**Looking for the right maximum gap near the Fermi level among point defects in crystals that contain tin**

Which of these 11 point defects in crystals that contain tin has a maximum gap near the Fermi level of 0.68 eV, within 0.07 eV? We find out by calculating maximum gap near the Fermi level for one candidate after another with r2SCAN in VASP.

The table below collects the distance to the site's neighbours of the candidates, as found in earlier calculations.

```
candidate  crystal structure                      defect  mean distance to neighbours (Å)
MgSnAs2                I-42d  Al-doped, cell of 32 atoms                             2.49
SiSn                    P3m1                    8.33% Al                             2.64
MgCdSn2O6                 R3  Sb-doped, cell of 40 atoms                             2.03
ZnSnO3                   R3c  Cd-doped, cell of 40 atoms                             2.16
Si3Sn3N8                 P-6   C-doped, cell of 28 atoms                             1.84
SnPb4Te5                R-3m                    8.33% In                             3.19
SnSeS                     C2  Ti-doped, cell of 24 atoms                             2.57
GeSnSe2S2                  –             16.7% Ga, sheet                             2.56
HfZn2SnO6                 R3  Al-doped, cell of 40 atoms                             1.88
Si4GeSnC4                I-4  Ga-doped, cell of 40 atoms                             2.29
Sn3N4                   P31c   O-doped, cell of 28 atoms                             2.09
```

Looking at earlier results for point defects in crystals that contain tin, we see that a larger distance to the site's neighbours usually comes with a smaller maximum gap near the Fermi level. That tells us where to look.

Our first calculation is for SiSn with 8.33% Al, and it gives 0.50 eV. Too low. Next is GeSnSe2S2 with 16.7% Ga, whose distance to the site's neighbours is smaller at 2.56 Å, and it gives 0.65 eV. That's within the tolerance of the target, so we have found our crystal.